### SiC (wurtzite): the pressure required for a given lattice parameter a

It was to be found at which pressure the lattice parameter a of SiC (wurtzite) comes to 3.064 Å, within 0.001 Å. For this, calculations were run with PBE in VASP. Calculations are restricted to the settings 0, 1.5, 3 and 6 GPa, and no others can be run.

The first run, at 3 GPa, gave 3.077 Å.

It is known that pressure usually shortens the lattice parameters. With the current value too high, the search was therefore moved to 6 GPa, where 3.064 Å was found. The tolerance is met by this value, so the search was concluded.